For In2O3 (R-3c), the volume per atom depends on the biaxial strain in the (0001) plane. This search finds the biaxial strain in the (0001) plane that gives a volume per atom of 12.652 Å³, within 0.020 Å³. The calculations are done with PBEsol in VASP 6.6.1. Runs are possible only at the following settings: -2.4, -1.6, -0.8 and 0 %.

The starting setting is 0 %. The calculated value there is 12.789 Å³.
The value so far is too high. Since stretching a crystal usually gives it more volume, the next setting is taken from the side this points to. That setting is -1.6 %. It gives 12.603 Å³.
One result at -1.6 % and one at 0 % lie on either side of the target. A run at -0.8 % falls between these settings. Its result is 12.697 Å³.
The target of 12.652 Å³ lies between the results for -1.6 % and -0.8 %. These two settings are neighbours in the available range. Neither result is within the tolerance. The closest is -0.8 %, with 12.697 Å³. A straight line between the two results reaches the target at about -1.18 %.